# Search among crystals of space group P3m1 that contain selenium for a target band gap

Among 10 crystals of space group P3m1 that contain selenium, one with a band gap of 1.05 eV (tolerance 0.10 eV) is sought. Candidates are calculated one by one using AM05 in VASP. Relaxation of the structures had been done separately with PBE. The table below gives the mean atomic mass of every candidate, known in advance.

| candidate | mean atomic mass (u) |
|---|---|
| Hg6SeS5 | 120.2 |
| Mg8SeS7 | 31.1 |
| Mg6SeS5 | 32.1 |
| Zn8SeS7 | 51.7 |
| LiInTeSe | 82.1 |
| Cd8SeS7 | 75.2 |
| Zn3CdSe2S2 | 66.3 |
| Cd6SeS5 | 76.1 |
| Zn6SeS5 | 52.6 |
| Zn4SeS3 | 54.6 |

In earlier results for crystals of space group P3m1 that contain selenium, mean atomic masses and band gaps mostly moved in opposite directions: a higher mean atomic mass, a smaller band gap. This trend guides the selection here.

1. Zn6SeS5 is calculated first and gives 1.48 eV.
2. The value exceeds the target. Next is Cd8SeS7, which has a higher mean atomic mass (75.2 u). Result: 0.68 eV.
3. Fitting a straight line to the last two results gives a mean atomic mass near 64.7 u. Zn3CdSe2S2, with 66.3 u, is closest among those left and returns 0.72 eV.
4. This is too low, so a crystal with a lower mean atomic mass is next: Zn4SeS3, with 54.6 u. It gives 1.44 eV.

Status after four runs: no crystal found. The results and the search rule place the mean atomic mass of the wanted crystal between 54.6 u and 66.3 u, and no remaining candidate has a mean atomic mass there. Closest so far: Zn3CdSe2S2, with 0.72 eV.